Which of the crystals of space group P3m1 reaches a wanted longitudinal speed of sound

Using PET-OMat-S+D3(BJ) in UPET, I calculate the longitudinal speed of sound of 14 crystals of space group P3m1 one at a time until one gives 3.8 km/s within 0.1 km/s. For all candidates, the mean atomic mass is known in advance:

```
candidate     mean atomic mass (u)
SrAlGeH                       47.1
Mg6Te2Se3S                    55.8
In2AsP                        83.9
Al2GaSbAs2                    65.9
Ga4In2Sb3As3                  91.5
Cd2HgS3                       86.9
AlGa2In3P6                    58.1
Ga2AsP                        61.3
Cd2HgTe3                     134.7
Ga5InAs6                      76.1
Cd2SeS                        84.0
In2SbAs                      106.6
YScInN3                       48.5
Al2GaIn3P6                    54.5
```

In earlier results for crystals of space group P3m1, the longitudinal speed of sound mostly falls as the mean atomic mass rises, so a higher mean atomic mass points to a lower longitudinal speed of sound. I picked candidates on that basis.

My first calculation is for Mg6Te2Se3S and gives 4.3 km/s.

To bring the value down, I pick Al2GaSbAs2, with a higher mean atomic mass (65.9 u), and get 5.0 km/s.

The result for Al2GaSbAs2 moved away from the target, against the rule of thumb, so the mean atomic mass is not all that counts. I continue the search. Since the value is above the target, I choose Cd2HgS3, whose mean atomic mass is higher at 86.9 u. Its result is 3.7 km/s.

The target is met by Cd2HgS3, at 3.7 km/s, after three runs.